I wanted to know at which share of Cl replaced by I the mean nearest-neighbour distance of KCl (rock salt) would come to 3.42 Å, within 0.02 Å. This was worked out with r2SCAN calculations in VASP 6.6.1. The only settings at which runs could be carried out were 0, 25, 50, 75 and 100 %.

At 50 %, the first calculation gave 3.38 Å.

The value was below the target. Since one run could not show the direction, a second run was made at 0 %, which gave 3.14 Å.

The last step had gone the wrong way, so the next run was made at 100 %, on the other side. It gave 3.55 Å.

From a straight line through the two most recent runs, the target lay at about 68 %. The next run was made at 75 %, the nearest available setting, and gave 3.47 Å.

No setting met the tolerance. Neighbouring settings 50 % and 75 % gave results on either side of 3.42 Å, yet both were too far from it. Of the two, 50 % came closest with 3.38 Å. Interpolating linearly between them gave an estimate of about 61 %.